Here we search for the biaxial strain in the (001) plane that gives YSc2In2N5 (Imm2) a density of 6.510 g/cm³, within 0.010 g/cm³. Each run is a calculation with PBEsol in the unnamed plane-wave code. We can only run the calculations at the following settings: -0.8, 0, +0.8 and +1.6 %. Values in between are not available.

Our first run is at 0 %. It gives 6.434 g/cm³. Our result is too low, so we need to move the setting. We know that stretching a crystal usually lowers its density. That points us to -0.8 %, which gives 6.505 g/cm³. This falls within the tolerance, so the search is finished.